The task is to find, among 14 crystals that contain calcium, one with a longitudinal speed of sound of 3.73 km/s within 0.10 km/s. Candidates are calculated one by one with SevenNet-0 in SevenNet 0.13.0.

Known values of the mean atomic mass for all candidates:

| candidate | structure | mean atomic mass (u) |
|---|---|---|
| CaCl2 | fluorite | 37.0 |
| Ba3SrCa2O6 | P-62m | 56.3 |
| Ca6GeSnO2 | P4/mmm | 46.4 |
| CaHgSO | P6_3mc | 72.2 |
| BaCaHf2O6 | Fm-3m | 63.0 |
| Ca2LuRuO6 | C2/m | 45.2 |
| SrCaTa2O6 | Amm2 | 58.6 |
| Sr2CaO3 | P-3m1 | 43.9 |
| BaCaTi4Pb2O12 | Amm2 | 48.8 |
| CaGaAsO | P6_3mc | 50.2 |
| BaCaScNbO6 | R3 | 41.1 |
| CaLaBi | I4/mmm | 129.3 |
| SrCaPd8Sn4 | I422 | 103.8 |
| CaCu2Se2 | P-3m1 | 65.0 |

Among crystals that contain calcium, a higher mean atomic mass has mostly gone with a lower longitudinal speed of sound in earlier results, and the search uses this as a guide.

The search starts with CaGaAsO, which gives 4.38 km/s. Too high, so the search moves to a higher mean atomic mass. The choice is CaCu2Se2, with 65.0 u, which gives 3.79 km/s. This is the crystal that was looked for, and the search stops here.